**Tuning the electron affinity of PtSe2 (single layer) by biaxial strain in its plane**

Here we look for the biaxial strain in its plane at which the electron affinity of PtSe2 (single layer) equals 4.42 eV, within 0.01 eV, based on PBEsol calculations in VASP. Runs are available only at the following settings: -1.5, 0, +1.5 and +3 %.

The first run, at 0 %, gives 4.35 eV. That is too low. One run does not show which way to go, so a second run follows at -1.5 %. It gives 4.29 eV. The last two runs, joined by a straight line, give an estimate of about +1.8 %. The next run therefore goes to +1.5 %, the nearest available setting, giving 4.42 eV. This result is close enough to the target of 4.42 eV, and the search stops after three runs.

All runs from this section are collected below, in the order in which they were made.

| strain (%) | electron affinity (eV) |
|---|---|
| 0 | 4.35 |
| -1.5 | 4.29 |
| 1.5 | 4.42 |